Reaching a chosen lattice parameter c in Ca2Ge (P6_3/mmc) by adjusting the pressure

This work finds, by PET-MAD-S 1.6 calculations with UPET, the pressure for which the lattice parameter c of Ca2Ge (P6_3/mmc) equals 6.88 Å to within 0.03 Å. Within this study, simulations are restricted to 0, 2, 4 and 8 GPa.

The first run, at 4 GPa, gives 6.75 Å.
Because pressure usually shortens the lattice parameters, a result that is too low points to 2 GPa as the next setting. This run gives 6.88 Å.
Since this matches the target of 6.88 Å within the tolerance, no further runs are needed.